Which of these 14 crystals of space group P4/m has a density of 8.56 g/cm³, within 0.30 g/cm³? We calculate the density one candidate at a time with MACE-MPA-0 in MACE 0.3.16.

We already have the mean atomic mass of each candidate, shown below.

<table>
<tr><th>candidate</th><th>mean atomic mass (u)</th></tr>
<tr><td>CaTiB4C4</td><td>17.9</td></tr>
<tr><td>LaNdB4C4</td><td>37.4</td></tr>
<tr><td>Fe5Rh4Ir</td><td>88.3</td></tr>
<tr><td>Te3SeO12</td><td>40.9</td></tr>
<tr><td>Na2TaNbO6</td><td>41.6</td></tr>
<tr><td>Co4PdPt5</td><td>131.8</td></tr>
<tr><td>Sr2ZrHfO6</td><td>54.1</td></tr>
<tr><td>Fe5NiRh4</td><td>75.0</td></tr>
<tr><td>Al5CoRh4</td><td>60.5</td></tr>
<tr><td>ZrNbPb2O6</td><td>69.5</td></tr>
<tr><td>CaHfB4C4</td><td>31.0</td></tr>
<tr><td>MoTe3O12</td><td>41.9</td></tr>
<tr><td>Sr4Zr2HfTiO12</td><td>47.6</td></tr>
<tr><td>CaZrB4C4</td><td>22.3</td></tr>
</table>

Earlier results for crystals of space group P4/m show that those with a higher mean atomic mass mostly have a higher density. We use this to choose the next candidate.

The first calculation, for CaTiB4C4, gives a density of 3.19 g/cm³.

The result falls short, so we pick ZrNbPb2O6, whose mean atomic mass is higher at 69.5 u. We get 8.10 g/cm³.

A straight line through the last two results puts the target at a mean atomic mass of about 74.3 u. The nearest remaining candidate is Fe5NiRh4, at 75.0 u, and it gives 9.33 g/cm³.

After three runs, the picture is this: the rule points to a mean atomic mass somewhere from 69.5 u to 75.0 u, and we have no untried candidate inside that range. The nearest result came from ZrNbPb2O6, with 8.10 g/cm³.